The task is to find, among 14 sheets that contain iodine, one with a band gap of 1.01 eV within 0.09 eV. Candidates are calculated one by one with PBEsol in VASP 6.6.1.

Earlier calculations give the mean nearest-neighbour distance of each candidate:

| candidate | mean nearest-neighbour distance (Å) |
|---|---|
| CrCoS2I2 | 2.39 |
| ZnSnI5Br | 2.74 |
| Na2ReI6 | 2.82 |
| La2CIBrN | 2.28 |
| NbAlAs2I2 | 2.59 |
| Y2CIBrN | 2.18 |
| LaNdI4 | 3.32 |
| CrGaS2I2 | 2.50 |
| GeSnPI | 2.62 |
| YTeI | 3.02 |
| ScSbI6 | 2.88 |
| SnI2 | 3.16 |
| FeICl | 2.56 |
| KI | 3.46 |

The search is guided by a trend seen in earlier results for sheets that contain iodine: where the mean nearest-neighbour distance is larger, the band gap is mostly larger as well. For the first candidate, CrCoS2I2, the band gap comes out as 0.00 eV. Since the value lies below the target, GeSnPI is chosen next for its larger mean nearest-neighbour distance of 2.62 Å. It yields 1.01 eV. This crystal meets the target of 1.01 eV within the tolerance and is the one that was looked for.